**Finding the pressure that gives CdZnS2 (P-4m2) a chosen volume per atom**

Here we search for one setting. What pressure brings the volume per atom of CdZnS2 (P-4m2) to 21.936 Å³? We accept any result within 0.030 Å³. The runs use CP2K with PBEsol. We can only run the calculation at a fixed set of settings. These are 0, 0.5, 1 and 2 GPa.

We begin with a run at 1 GPa. It returns 21.691 Å³. So far the value is too low. Since pressure lowers the volume per atom, the search moves to 0 GPa. That run gives 21.998 Å³. The target lies between the results at 0 GPa and 1 GPa. So we try 0.5 GPa, which lies between them. It gives 21.840 Å³. Neither 0 GPa nor 0.5 GPa works. They are neighbouring settings, and the target of 21.936 Å³ lies between their results, but outside the tolerance of each. The best we can offer is 0 GPa, with 21.998 Å³. A straight line between the two points crosses the target at about 0.20 GPa.